# Adjusting the pressure to reach a wanted change in volume per atom in FeSi (P2_13)

The change in volume per atom of FeSi (P2_13) depends on the pressure. We look for the pressure at which it equals -6.2 %, within 0.2 %. All runs use PBE in GPAW. Only the settings 4, 8, 12 and 16 GPa are available for the calculations.

A first calculation at 4 GPa yields -1.7 %. The first setting lies at the end of the range. Its value is too high. So the search continues on the one side that is left, with 8 GPa. This gives -3.3 %. We draw a straight line through the last two results. It meets the target near 15.3 GPa. We run at 16 GPa, the closest setting, and get -6.1 %. This lies within the tolerance, so we are done.